The aim is to find the biaxial strain in the (0001) plane at which Al2O3 (R-3c) has a maximum zone-centre phonon frequency without LO shift of 733.6 cm⁻¹ to within 2.0 cm⁻¹, using PBEsol in Quantum ESPRESSO. We can carry out calculations at -0.8, 0, +0.8 and +1.6 %, and at no other settings.

At +0.8 % the result is 721.0 cm⁻¹. Too low, but a single run gives no direction, so we added a run at −0.8 %. It gives 744.1 cm⁻¹. Linearly, the target should lie near −0.07 %. The closest setting available is 0 %, and it gives 732.4 cm⁻¹. That meets the tolerance, and the search finishes after three runs.